We look for the biaxial strain in the (001) plane that gives Ga2O3 (C2/m) a minimum direct gap of 1.718 eV, to within 0.030 eV, using PW91 in SIESTA. Before these calculations, another method, PBE, relaxes the crystal structures. The only settings we can calculate are -2, -1, 0, +1 and +2 %.

The run at 0 % gives 1.883 eV.

The result lies above the target. To find out which way to go, we run at -1 % and get 2.019 eV.

Drawing a straight line through the last two points puts the target near +1.2 %. At +1 %, the nearest option, we obtain 1.732 eV.

We stop at +1 %, where the value of 1.732 eV meets the target. The search uses three runs.